Finding the strain along [010] under uniaxial stress that gives LiGaCl4 (C2/m) a chosen uniaxial stress

We want the strain along [010] under uniaxial stress that brings the uniaxial stress of LiGaCl4 (C2/m) to -2.2 GPa, to within 0.2 GPa. Calculations with PBE+D3(BJ) in VASP are used to find it. Calculations are available only at the following settings: -3, -1.5, +1.5 and +3 %.

A first run at -1.5 % yields -1.0 GPa.

So far the result is too high, and more stretching needs more tensile stress. The search therefore moves to -3 %, on the side that corrects this, and obtains -2.1 GPa. That is close enough to -2.2 GPa to fall within the tolerance, and the search stops after two runs.